Screening crystals that contain nitrogen for a target maximum zone-centre phonon frequency without LO shift

The search covers 13 crystals that contain nitrogen and looks for a maximum zone-centre phonon frequency without LO shift of 734.8 cm⁻¹ within 10.0 cm⁻¹. Each candidate is calculated in turn with PET-OMat-S in UPET 0.3.1. The mean nearest-neighbour distance of every candidate is known from earlier calculations and is listed below.

```
candidate   structure  mean nearest-neighbour distance (Å)
Mg3NCl3         Pm-3m                               2.4647
TiCdSbN          P3m1                               2.1653
ZnGa6SiN8       P-42m                               1.8878
Hf2MoSiN4        P4mm                               2.0986
ZrSiN2           Pmmn                               1.9756
HfCrN2           Pmm2                               2.1427
Al2Ga3InN6       P31m                               1.9472
AlB2PN2            Cm                               1.5443
ZrTiNbN3         I4mm                               2.1550
InBPN            P3m1                               1.8261
AlIn7Sb2N6         Pm                               2.1970
Hf3MoN2            Cc                               2.1886
HfWN2             P-6                               2.0775
```

Within crystals that contain nitrogen, candidates with a larger mean nearest-neighbour distance have mostly shown a lower maximum zone-centre phonon frequency without LO shift in earlier results, which directs the selection.

HfWN2 comes first and gives 677.5 cm⁻¹. To raise the result, ZrSiN2 is tried, with a smaller mean nearest-neighbour distance of 1.9756 Å. It gives 733.7 cm⁻¹. This crystal is the match, found after two runs.